## Selection of crystals of space group Cm by maximum zone-centre phonon frequency without LO shift

The task is to identify which of 14 crystals of space group Cm has a maximum zone-centre phonon frequency without LO shift of 128.9 cm⁻¹, within 20.0 cm⁻¹. The maximum zone-centre phonon frequency without LO shift is calculated for one candidate at a time with PET-OMAD-S in UPET.

The table below lists the volume per atom of each candidate, as known from earlier calculations.

| candidate | volume per atom (Å³) |
|---|---|
| YScIn4N6 | 15.635 |
| In4BP5 | 21.984 |
| ZrSi5Ge5C | 20.065 |
| Si3Ge2SnC2 | 15.792 |
| Ta3WC2N2 | 10.718 |
| W3Si5Ge | 13.631 |
| Sn5Sb | 27.072 |
| Zn2Cd3HgSe6 | 26.219 |
| Ge9Sn | 23.891 |
| Ge3SnS4 | 20.671 |
| Ta2W3Si5Ge5 | 14.526 |
| W3Mo5N8 | 9.903 |
| AlGa5As6 | 22.760 |
| Ti7TaSiC3 | 14.398 |

Among crystals of space group Cm, a larger volume per atom has in earlier results mostly gone with a lower maximum zone-centre phonon frequency without LO shift. The choice of candidates is guided accordingly.

The first candidate is W3Si5Ge, whose maximum zone-centre phonon frequency without LO shift comes out as 410.9 cm⁻¹.

Since the result exceeds the target, the next candidate should have a larger volume per atom. This is Ge3SnS4 (20.671 Å³), which gives 279.1 cm⁻¹.

To lower the result, the next crystal has a larger volume per atom: AlGa5As6, at 22.760 Å³. Its calculation gives 357.8 cm⁻¹.

The calculation for AlGa5As6 runs against the rule of thumb, moving the result away from the target. Other influences besides the volume per atom must be present. The search continues. With the result too high, a candidate with a larger volume per atom is selected, namely Sn5Sb at 27.072 Å³. It yields 131.4 cm⁻¹.

This crystal meets the target of 128.9 cm⁻¹ within the tolerance and is the one sought.